Li2SnF6 (P321): lattice parameter a controlled by share of Sn replaced by Si

The target is a lattice parameter a of 8.50 Å for Li2SnF6 (P321), to within 0.03 Å. The setting varied is share of Sn replaced by Si, and each run uses r2SCAN+D3(BJ) in the unnamed code. Runs exist for 0, 33.3, 66.7 and 100 % only.

At 0 %, the starting point, the result is 8.67 Å. Too high a value at the very first setting, which lies at one end of the range, leaves settings on one side only. Of these, 66.7 % is tried next and gives 8.31 Å. The last two runs, joined by a straight line, point to roughly 31 %. 33.3 % is the closest setting available and yields 8.51 Å. That result meets the target of 8.50 Å within the tolerance, so no further runs are needed.